We want to find the pressure at which the mean nearest-neighbour distance of Ge2SnTe3 (I4/mmm) comes to 2.896 Å, to within 0.004 Å, and use PBEsol calculations in GPAW for this purpose. Runs exist for 0, 1.5, 3, 4.5 and 6 GPa and for no other settings, so the question has to be answered on this grid.

At 0 GPa, the starting point, the result is 2.940 Å.

Our current result is too high. We know from physics that pressure usually brings the atoms closer together. This points to 3 GPa as the next setting, and the calculation gives 2.897 Å.

With this value inside the tolerance, the search is complete after two runs.